**Target Young's modulus within crystals that contain boron**

The target is a Young's modulus of 106.3 GPa, within 9.0 GPa. The candidates are 12 crystals that contain boron. One candidate at a time is calculated with PBE in the unnamed plane-wave code. The following table shows the volume per atom for each candidate. The values come from earlier calculations.

```
candidate	structure	volume per atom (Å³)
BN	wurtzite	5.97
InBAsP	P-4m2	19.38
AlBSb2	R3m	24.14
InBPN	P3m1	14.12
GaBP2	P3m1	16.04
GaIn2B3P3N3	P31m	13.39
GaInBAs3	P3m1	22.22
Si2B13	R-3m	9.04
TaZnB4	Pmmm	9.14
ScBS3	R-3c	19.46
B4SbAs2P	Pmm2	14.35
GaBPN	P3m1	12.03
```

Earlier results for crystals that contain boron show a trend. Those with a larger volume per atom mostly have a lower Young's modulus. This guides the choice of candidate. For GaIn2B3P3N3, the first candidate, the Young's modulus is 209.9 GPa. This is above the target. The next candidate should have a larger volume per atom. The choice is GaBP2 (16.04 Å³), which gives 188.0 GPa. The value is too high. The search moves to a larger volume per atom. For ScBS3, with 19.46 Å³, the result is 85.2 GPa. The linear estimate from the last two results is a volume per atom of roughly 18.76 Å³. InBAsP, with 19.38 Å³, is the closest of those left, and its result is 103.7 GPa. This crystal meets the target of 106.3 GPa. The search ends here.